# Finding a crystal with a chosen density among crystals of space group Immm

Out of 13 crystals of space group Immm, we look for one with a density of 5.11 g/cm³, within 0.20 g/cm³, and compute the density one candidate at a time with PBEsol in VASP. We already know the mean atomic mass of every candidate, so we list it here:

| candidate | mean atomic mass (u) |
|---|---|
| Nb2MoSnO8 | 44 |
| AlRu3 | 83 |
| TiSi2SnO8 | 29 |
| Sr3Ni2O5 | 46 |
| Mg4CdO5 | 29 |
| YSc2B2N5 | 27 |
| Zn3Te2Se | 88 |
| CaMg3H8 | 10 |
| TiNb4N5 | 49 |
| Ti3C2N | 30 |
| CoW3Si8 | 70 |
| SnPb2TeSe2 | 136 |
| W2MoSnO8 | 59 |

We lean on a trend from earlier results. In crystals of space group Immm, the ones with a higher mean atomic mass mostly show a higher density, and that tells us where to look.

We begin with SnPb2TeSe2 and get 7.75 g/cm³.

That is too high, so we pick a crystal with a lower mean atomic mass: Zn3Te2Se, at 88 u, which gives 6.90 g/cm³.

Too high. We move to a lower mean atomic mass and take W2MoSnO8, whose mean atomic mass is 59 u. It gives 8.55 g/cm³.

With W2MoSnO8, we move further from the target instead of closer. So mean atomic mass doesn't decide everything, and we go on. Since we're above the target, we try YSc2B2N5, with its lower mean atomic mass of 27 u. It gives 4.36 g/cm³.

A straight line through the last two results aims at a mean atomic mass near 33 u. So we run Ti3C2N, whose mean atomic mass of 30 u is the closest left, and get 5.19 g/cm³.

That is the one we want, so we stop the search after five runs.